This search fixes the biaxial strain in the (001) plane for which HfNb3O8 (Pmmm) reaches a volume per atom of 12.55 Å³, give or take 0.02 Å³. Calculations: MACE-MPA-0, MACE 0.3.16. We can run the calculations only at -0.8, 0, +0.8 and +1.6 %.

We start at 0 % and get 12.43 Å³.

We know that stretching a crystal usually gives it more volume. With the value too low, the next setting is +0.8 %, and it returns 12.55 Å³.

This is within the tolerance, so the search stops here.